For MgTe (rock salt), which biaxial strain in the (001) plane gives a band gap of 0.957 eV? A result within 0.007 eV counts. We find out with HSE06@PBE in GPAW. The structures used here come from an earlier relaxation with PBEsol. Only a fixed set of settings can be run: 0, +0.5, +1 and +1.5 %.

We start at +0.5 %. The result is 1.046 eV. This is above the target. One point alone shows no direction, so we add a run at 0 %. It gives 1.093 eV.

The linear estimate from the last two runs is about +1.45 %. The nearest setting is +1.5 %. There we get 0.956 eV. That falls within the tolerance. We are done after three runs.